The electronic permittivity of crystals of three elements and a search for a target value

We have 13 crystals of three elements to choose from. We want one with an electronic permittivity of 4.41, give or take 0.10. Each candidate is calculated in turn with r2SCAN+D3(BJ)-ATM in the unnamed code.

From earlier calculations, each candidate has a known band gap. The table collects them.

| candidate | band gap (eV) |
|---|---|
| BaTiO3 (Amm2) | 2.612 |
| AlAgO2 (P6_3/mmc) | 1.924 |
| SrTiO3 (cubic perovskite) | 2.276 |
| LaAlO3 (R-3c) | 4.378 |
| BaTiO3 (R3m) | 2.804 |
| AlAgS2 (P6_3/mmc) | 2.077 |
| TiSnO4 (I4_1md) | 2.208 |
| ZnBeTe2 (P-4m2) | 2.043 |
| Zn3BeTe4 (P-43m) | 2.312 |
| BaZrO3 (cubic perovskite) | 3.748 |
| AlAgSe2 (P6_3/mmc) | 1.349 |
| ScAlO3 (R-3c) | 4.521 |
| Si2SnO6 (C2) | 4.111 |

Earlier results for crystals of three elements show that those with a larger band gap mostly have a lower electronic permittivity. We use this to guide the choice.

1. Our first calculation is for AlAgS2. It gives 6.41.
2. Too high. The next candidate should have a larger band gap. We choose BaZrO3, whose band gap is 3.748 eV, and get 4.48.

The search is over after two runs: this crystal is the one we were looking for.